To find the strain along [100] under uniaxial stress giving SiO2 (C222_1) a transverse strain of -0.19 % (tolerance 0.04 %), a series of PBEsol calculations was run in VASP. Settings other than -2, -1, +1 and +2 % cannot be run.

The search starts at -2 %, with a result of -0.40 %.

Run 1 was made at an extreme setting. Its result falls short of the target, which leaves the settings on one side as the only candidates. +1 % follows and yields 0.18 %.

A straight line through the last two runs reaches the target at about -0.9 %. The nearest available setting is -1 %, which gives -0.17 %.

The deviation from the target is within the tolerance, which ends the search.

A complete list of the runs, in order of execution, follows.

| strain (%) | transverse strain (%) |
|---|---|
| -2 | -0.40 |
| 1 | 0.18 |
| -1 | -0.17 |